Which of the 13 crystals of space group Pm-3n has a longitudinal speed of sound of 5.3 km/s? A result within 0.1 km/s is accepted, and the longitudinal speed of sound is obtained for each candidate separately from PBEsol calculations in Quantum ESPRESSO.

The following values of the mean nearest-neighbour distance are available from earlier calculations.

| candidate | mean nearest-neighbour distance (Å) |
|---|---|
| Zr3Au | 2.804 |
| AgMo3 | 2.565 |
| Mo3Si | 2.500 |
| V3Co | 2.361 |
| V3Rh | 2.428 |
| GaMo3 | 2.527 |
| Hf3Ge | 2.766 |
| Zr3Sn | 2.864 |
| V3Sn | 2.522 |
| V3Ir | 2.434 |
| Al3Pt | 2.541 |
| Ti3Pt | 2.563 |
| Nb3Os | 2.629 |

For crystals of space group Pm-3n, earlier results indicate that the longitudinal speed of sound is mostly lower where the mean nearest-neighbour distance is larger. This trend is used in choosing the next candidate. The first candidate is Hf3Ge, and its longitudinal speed of sound is found to be 3.8 km/s. This is too low, so a crystal with a smaller mean nearest-neighbour distance is taken next: Ti3Pt, whose mean nearest-neighbour distance is 2.563 Å. It gives 5.3 km/s. The crystal sought has thus been found, after two runs.